Electron affinity of CdCN2 (I-42d) as a function of thickness of a film with (110) faces

The search determines the thickness of a film with (110) faces at which the electron affinity of CdCN2 (I-42d) reaches 2.97 eV to within 0.05 eV, using PBEsol calculations in Quantum ESPRESSO 7.5. The runs are restricted to 3.4, 6.9, 10.3 and 13.8 Å.

The search starts at 13.8 Å, with 3.85 eV. Since the result at the extreme setting was already too high, the search continues on the one remaining side with 6.9 Å, which gives 3.51 eV. Going further in the same direction, the run at 3.4 Å gives 2.94 eV. As this lies within the tolerance, no further runs are needed. The search took three runs.